# A target electron affinity among films with (001) faces that contain oxygen

Among 8 films with (001) faces that contain oxygen, I looked for one with an electron affinity of 6.150 eV, give or take 0.100 eV. Each candidate was calculated separately with LDA in SIESTA 5.4.2. The atomic positions and cells were relaxed with r2SCAN first, and the calculations here were run on those structures.

These are the band gap values from earlier calculations, one per candidate:

```
candidate	crystal structure	film	band gap (eV)
KTcO4(001)	I4_1/a	6.3 Å	3.5
MgHf2O5(001)	Cmcm	10.4 Å	3.8
Al4GeO8(001)	C2/m	7.6 Å	1.8
YNbO4(001)	P2/c	5.3 Å	4.0
LiNbO3(001)	C2/c	19.6 Å	2.6
TiO2(001)	rutile	4.4 Å	1.3
In2O3(001)	C2/m	6.6 Å	0.7
Ge2SnO6(001)	C2/c	5.3 Å	1.3
```

The earlier results for films with (001) faces that contain oxygen point to a trend: a larger band gap mostly goes along with a smaller electron affinity. That's what guides the choice here.

Starting with KTcO4(001), the calculated electron affinity is 4.168 eV.

That's below the target. Next is Al4GeO8(001), whose band gap is smaller at 1.8 eV, and it gives 5.158 eV.

Too low. Moving to a smaller band gap, the next candidate is In2O3(001) (0.7 eV), which gives 6.155 eV.

So the answer is In2O3(001), with 6.155 eV (6.150 eV wanted), found after three runs.